The task was to find which of 10 crystals that contain hafnium had a volume per atom of 27.3 Å³, within 0.5 Å³. The volume per atom was calculated with PBE+D3(BJ) in the unnamed code for one candidate at a time.

The table below gives the mean atomic mass of every candidate, which was known before the search.

| candidate | mean atomic mass (u) |
|---|---|
| ZrHf2Se5S (Cm) | 97.24 |
| ZrHf2Se6 (R-3) | 102.45 |
| ZrHf2VTe8 (P-3m1) | 126.66 |
| Hf3Sn3Te5SeS6 (P31m) | 100.05 |
| ZrHf4Ti3S16 (P-3m1) | 60.91 |
| HfO2 (fluorite) | 70.16 |
| Sr2ZrHfO6 (P4/mmm) | 54.09 |
| HfBrN (Pmmn) | 90.80 |
| HfSnSe4 (P2/m) | 102.18 |
| Hf3SeS5 (P3m1) | 86.08 |

The choice was guided by earlier results for crystals that contain hafnium, in which a higher mean atomic mass was mostly found together with a larger volume per atom.

For the first candidate, ZrHf2Se6, the volume per atom was 24.3 Å³.

The value was too low. The next candidate therefore had a higher mean atomic mass: ZrHf2VTe8, with 126.66 u, which gave 27.2 Å³.

This matched the target of 27.3 Å³, and the search was stopped.